## Screening of films with (110) faces for a given electron affinity

Among 16 films with (110) faces, a crystal with an electron affinity of 0.741 eV, within 0.100 eV, is sought. Candidates are calculated one after another with LAK, using VASP. All calculations used structures that had previously been relaxed with PBEsol. Earlier calculations provide the band gap for every candidate. These values are given in the following table.

| candidate | crystal structure | film | band gap (eV) |
|---|---|---|---|
| LiH(110) | rock salt | 18.3 Å | 3.809 |
| In2SbP(110) | – | 8 Å, Sb at the surface | 0.790 |
| HgSe(110) | – | 9 Å, Se at the surface | 0.870 |
| RbCl(110) | CsCl type | 13.7 Å | 5.154 |
| Pb3Te2Se(110) | I4/mmm | 12.7 Å | 1.363 |
| NaC(110) | I4_1/acd | 11.9 Å | 3.499 |
| SnS(110) | rock salt | 8.1 Å | 1.238 |
| AlSb(110) | zinc blende | 19.6 Å | 1.000 |
| In2SbAs(110) | – | 9 Å, Sb at the surface | 0.990 |
| PbSnS2(110) | P4/mmm | 8.8 Å | 0.441 |
| MgO(110) | rock salt | 7.4 Å | 2.371 |
| SiSn(110) | zinc blende | 8.5 Å, H-capped | 1.745 |
| GaIn2N3(110) | – | 11 Å, Ga at the surface | 0.689 |
| GaSb(110) | zinc blende | 10.8 Å | 0.771 |
| AlB2N3(110) | – | 8 Å, Al at the surface | 0.330 |
| Hg2TeSe(110) | – | 9 Å, Te at the surface | 0.770 |

In earlier results for films with (110) faces, the band gaps and electron affinities mostly move in opposite directions: a larger band gap goes with a smaller electron affinity. The search draws on this.

The first calculation concerns NaC(110). Its electron affinity comes out at 1.726 eV. Since the value exceeds the target, the next candidate should have a larger band gap. The calculation for RbCl(110), whose band gap is 5.154 eV, gives 0.718 eV. This satisfies the tolerance, so the crystal is the one sought. The search required two runs in total.